To find the strain along [0001] under uniaxial stress that brings the density of states near the Fermi level of Lu (hcp) to 1.535 states/eV per atom within 0.009 states/eV per atom, runs with PBEsol in the unnamed code are made at several settings. Runs could be performed at -2, -1, 0, +1 and +2 % and at no other settings.

To begin with, a run at 0 % gives 1.586 states/eV per atom. The value exceeds the target, and with only one run the direction is unknown. A second run at +1 % gives 1.632 states/eV per atom.

A straight line through the last two runs reaches the target at about -1.1 %. The nearest available setting is -1 %, which gives 1.540 states/eV per atom. The result falls within the tolerance, which concluded the search.